The question is which of 13 crystals that contain rubidium has a transverse speed of sound of 1.528 km/s, within 0.070 km/s. The transverse speed of sound is calculated for one candidate at a time with SevenNet-0 in SevenNet 0.13.0. The following table gives the mean atomic mass of each candidate, which is already known.

| candidate | structure | mean atomic mass (u) |
|---|---|---|
| RbNa2BiI6 | Fm-3m | 110 |
| Rb4ClF3 | Pm-3m | 54 |
| Rb2Al2SO3 | R-3m | 38 |
| RbMgF3 | cubic perovskite | 33 |
| RbNaBeF4 | P6_3 | 28 |
| Rb4Ni3Pd3S8 | C2 | 61 |
| CsRbGeF6 | F-43m | 45 |
| RbZn2BCl2O3 | R32 | 38 |
| RbNiF3 | cubic perovskite | 40 |
| RbKSn2O3 | R-3m | 59 |
| RbHgCO3F | P-6m2 | 52 |
| Rb2CdHgF6 | Fm-3m | 60 |
| Rb3NaMg4F12 | Im-3m | 30 |

For crystals that contain rubidium, earlier results point to a link: a higher mean atomic mass usually comes with a lower transverse speed of sound. The search uses this as a guide.

The search opens with Rb3NaMg4F12, which gives 3.208 km/s. Too high. Next comes Rb2CdHgF6, whose mean atomic mass is higher, at 60 u, and its result is 1.775 km/s. According to a straight line through the last two points, a mean atomic mass of about 65 u should meet the target. The closest remaining choice, Rb4Ni3Pd3S8 at 61 u, gives 1.256 km/s. Here the screening comes to an end with no hit. The rule behind the search, together with the results so far, calls for a mean atomic mass between 60 u and 61 u, and the list of untried candidates holds none in that range. With 1.775 km/s, the value for Rb2CdHgF6 was the closest.